At which biaxial strain in the (0001) plane does the band gap of SnS2 (CdI2 type) come to 0.65 eV, within 0.01 eV? Calculations with LDA in SIESTA 5.4.2 are used to answer this. Calculations are available only at the following settings: -0.8, 0, +0.8 and +1.6 %.

The first setting tried is 0 %, and the value there is 0.73 eV. Too high so far. To find out which way to move, a second run is made at +1.6 %, and it yields 0.58 eV. On a straight line through the two latest runs, the target falls at about +0.85 %. At +0.8 %, the nearest setting, the value is 0.65 eV. As this falls within the tolerance, the search is complete.